Goal: among 11 films that contain aluminium, one with a surface energy of 0.60 J/m², within 0.03 J/m². The surface energy is calculated per candidate with HSE06 in the unnamed plane-wave code.

The table below lists the mean nearest-neighbour distance of each candidate from earlier calculations.

| candidate | crystal structure | film | mean nearest-neighbour distance (Å) |
|---|---|---|---|
| AlCu2BS4(100) | I-4 | 10.1 Å | 2.0326 |
| AlAgHg2S4(100) | I-42m | 8.6 Å | 2.3181 |
| SrAlGaS4(100) | P4/nbm | 11.0 Å | 2.3798 |
| GaAlSb2(110) | I-42d | 17.4 Å | 2.6529 |
| ZnAlNO(100) | Pca2_1 | 8.2 Å | 1.8119 |
| GaAlAs2(110) | I-42d | 10.0 Å | 2.4413 |
| Al2CuAgTe4(100) | I-42m | 12.1 Å | 2.5795 |
| AlSiP3(001) | Pnma | 12.1 Å | 2.2391 |
| Sr3Al2O6(101) | I4/mmm | 11.0 Å | 2.0194 |
| Al2Ga3SbP4(11-20) | R3m | 3.9 Å | 2.3221 |
| SrAlGaSe4(101) | P4/nbm | 12.0 Å | 2.4651 |

Among films that contain aluminium, a larger mean nearest-neighbour distance has mostly gone with a lower surface energy in earlier results. The search uses this to choose candidates.

1. The search begins with GaAlAs2(110), which gives 0.76 J/m².
2. The result exceeds the target. We pick a crystal with a larger mean nearest-neighbour distance, Al2CuAgTe4(100) at 2.5795 Å, and obtain 0.73 J/m².
3. We need a lower value and therefore a larger mean nearest-neighbour distance. The next candidate, GaAlSb2(110) (2.6529 Å), yields 0.59 J/m².

The result matches the target of 0.60 J/m², so this is the crystal sought. The search ends after three runs.